**Finding the biaxial strain in its plane that gives GaTlS2 (single layer) a chosen mean nearest-neighbour distance**

The question here is at which biaxial strain in its plane the mean nearest-neighbour distance of GaTlS2 (single layer) reaches 2.4908 Å, to within 0.0010 Å. We answer it with PET-MAD-S 1.6 calculations in UPET 0.3.1. The available settings are -1, 0, +1 and +2 %. Any answer therefore has to be one of these values.

At 0 %, the starting point, the calculation yields 2.4806 Å. The result so far is too low. Since stretching a crystal usually moves its atoms apart, the next setting should lie on the side that corrects this, so we ran +1 %, which gave 2.4906 Å. That is close enough to the target of 2.4908 Å, and no further runs were needed. In total the search took two runs.